Consider 13 crystals that contain germanium. Using LDA in Quantum ESPRESSO 7.5, we calculate the minimum direct gap candidate by candidate until one reaches 1.53 eV within 0.08 eV. We start from structures that had already been relaxed with rev-vdW-DF2.

Before any calculation, the mean atomic mass of all candidates is known. It is listed below.

```
candidate    structure  mean atomic mass (u)
Y2Ge2Te5         P-3m1                 106.8
GeSnSeS             Pm                  75.6
GeSnO2          Cmc2_1                  55.8
Ge4Se3S         Pmc2_1                  69.9
GeSb2Te3Se          Cm                 111.1
GeSnI2Br2          R3m                 100.8
GePbI2F2          R-3m                  95.3
Ga2Ge2O5         P-3m1                  40.5
MgGe2O3           P4mm                  36.3
Ge2Sb2Se2S3       P3m1                  71.4
CaGeCl4         P4/nmm                  42.4
Ge4Se3S             Pm                  69.9
La2GeI2           R-3m                 120.8
```

Earlier results for crystals that contain germanium show that mean atomic mass and minimum direct gap mostly move in opposite directions, so that a higher mean atomic mass tends to go with a smaller value of minimum direct gap. We use this to guide the choice among the candidates.

The first candidate is Ga2Ge2O5, and its minimum direct gap comes out as 0.93 eV. Since the result is too low, we choose MgGe2O3, whose mean atomic mass of 36.3 u is lower. The calculation gives 1.50 eV. We have therefore found the crystal we were looking for, after two runs in total.